Goal: find, among 8 sheets that contain platinum, a crystal whose minimum direct gap is 1.90 eV give or take 0.05 eV. Method: r2SCAN+rVV10, code: VASP, one crystal per run.

From earlier calculations we already know the mean nearest-neighbour distance of every candidate. Here they are:

| candidate | form | mean nearest-neighbour distance (Å) |
|---|---|---|
| PtSe2 | parallel, Se over Se | 2.509 |
| Pt2Se3S | 2 layers | 2.455 |
| PtTeSe | single layer | 2.595 |
| PtSnSe2S2 | 3 layers | 2.468 |
| PtSnSe4 | 3 layers | 2.553 |
| PtSeS | single layer | 2.438 |
| PtO2 | single layer | 2.035 |
| Pt2SnS6 | single layer | 2.409 |

For sheets that contain platinum, earlier results show a minimum direct gap that is mostly smaller where the mean nearest-neighbour distance is larger. We let this guide which candidate to try.

We start with PtSnSe4, which gives 0.99 eV. The result is below the target. We move to a smaller mean nearest-neighbour distance and pick Pt2SnS6 (2.409 Å), which gives 2.27 eV. Fitting a straight line to the last two results gives an estimated mean nearest-neighbour distance of 2.451 Å. Pt2Se3S, at 2.455 Å, is the best match left. It yields 1.19 eV. A straight line through the last two results puts the target at a mean nearest-neighbour distance of about 2.425 Å. Of the candidates left, PtSeS comes nearest (2.438 Å), and it gives 1.90 eV. That is close enough to 1.90 eV, and this crystal is the one we were after.